**Finding the share of Si replaced by Sn that gives SiGe (zinc blende) a chosen transverse speed of sound**

At what share of Si replaced by Sn does the transverse speed of sound of SiGe (zinc blende) reach 3.44 km/s, to within 0.07 km/s? We answer this with PET-OMAD-S calculations in UPET. Calculations are available only at 0, 25, 50, 75 and 100 %, so the answer has to be one of these settings.

Starting at 25 %, we find 2.75 km/s. We are below the target, but one result is not enough to fix the direction. A run at 75 % gives 2.16 km/s. That moved us away from the target, so we go to the other side, to 0 %, and obtain 3.43 km/s. That is close enough to 3.44 km/s, and the search stops after three runs.

All of the calculations mentioned so far appear below, listed in the order in which they were run.

\begin{tabular}{lr}
\hline
share replaced (\%) & transverse speed of sound (km/s) \\
\hline
25 & 2.75 \\
75 & 2.16 \\
0 & 3.43 \\
\hline
\end{tabular}